This search goes through 12 crystals of space group P4/mmm looking for a Debye temperature of 448 K, within 10 K. We run PBEsol in VASP 6.6.1 on one candidate at a time. Earlier calculations already give the mean nearest-neighbour distance of each candidate, listed below.

```
candidate   mean nearest-neighbour distance (Å)
BaSr2Hf3O9                               2.2197
ZnCdSn2O4                                2.3777
TaNbSi2                                  2.5491
PdMoSi2                                  2.5883
RbLaSn2O6                                2.1943
La2BiSb                                  3.2511
Hg4TeSe2S                                2.7258
CuRu3                                    2.6202
Ta2PtW                                   2.7783
NiMo                                     2.6074
Fe2Ni3Pt                                 2.4925
YAlN2                                    2.2757
```

We lean on earlier results for crystals of space group P4/mmm, in which a larger mean nearest-neighbour distance mostly goes together with a lower Debye temperature.

Our first calculation, for BaSr2Hf3O9, gives 503 K. The result is above the target, so the next pick has a larger mean nearest-neighbour distance. That is YAlN2, with 2.2757 Å, and it gives 760 K. The rule of thumb did not hold for YAlN2, whose result is further from the target. Other factors besides the mean nearest-neighbour distance play a part, so we keep going. To bring the value down to the target, we chose a crystal with a larger mean nearest-neighbour distance, namely Ta2PtW at 2.7783 Å. The result is 283 K. The straight line through the last two results reaches the target at a mean nearest-neighbour distance of about 2.6044 Å, so NiMo, with 2.6074 Å, is next. It comes out at 453 K. This is the one we were looking for, found after four runs.